The target is a density of 8.036 g/cm³ for ZrTi2Pb3O9 (Pm), with a tolerance of 0.005 g/cm³. Runs with PBEsol in Quantum ESPRESSO are made at different values of the strain along [001] under uniaxial stress until it is met. The accessible settings are limited to -1.6, -0.8, 0, +0.8 and +1.6 %.

At 0 %, the first calculation gives 7.994 g/cm³.

The value so far is too low. It is known that stretching a crystal usually lowers its density. The next run therefore uses -1.6 %, which gives 8.034 g/cm³.

With this value the target is reached within the tolerance. The search is complete.